**Locating a target value of band gap among crystals that contain arsenic**

This section describes a search among 11 crystals that contain arsenic for a band gap of 1.92 eV (tolerance 0.08 eV). Candidates were calculated sequentially with PBE0 in VASP. The atomic positions and cell parameters used were those obtained from a previous PBEsol relaxation. For all candidates, the mean atomic mass is available beforehand, as listed below.

\begin{tabular}{lr}
\hline
candidate & mean atomic mass (u) \\
\hline
GaInSbAs (Pmm2) & 95.3 \\
Ga5Sb2As3 (Cm) & 81.7 \\
Al4As3P (Pmm2) & 45.5 \\
MgSiAs2 (I-42d) & 50.6 \\
GaInAsP (Cm) & 72.6 \\
Al4Sb3As (Amm2) & 68.5 \\
In2SbAs (P-4m2) & 106.6 \\
AlGa4As4N (I-4m2) & 62.0 \\
AlGaIn2As2P2 (Cm) & 67.3 \\
In6SbAs5 (P3m1) & 98.8 \\
In4SbAs3 (P3m1) & 100.7 \\
\hline
\end{tabular}

Among crystals that contain arsenic, a higher mean atomic mass has in earlier results mostly gone with a smaller band gap. The selection of candidates was guided accordingly.

The first candidate is Ga5Sb2As3, for which the band gap comes out at 1.54 eV. As the result falls short of the target, we turned to GaInAsP, whose mean atomic mass is lower (72.6 u). The calculated value is 1.67 eV. The last two results, connected by a straight line, point to a mean atomic mass of around 55.1 u. Of those remaining, MgSiAs2 lies nearest at 50.6 u and yields 2.45 eV. From the last two results, a linear estimate gives a mean atomic mass of approximately 65.5 u. Among the candidates not yet calculated, AlGaIn2As2P2 (67.3 u) is nearest, and its value is 2.17 eV. Since the result is too high, a candidate with a higher mean atomic mass was selected, namely Al4Sb3As (68.5 u), which gives 1.92 eV. This crystal is therefore the one sought, and the search ends here.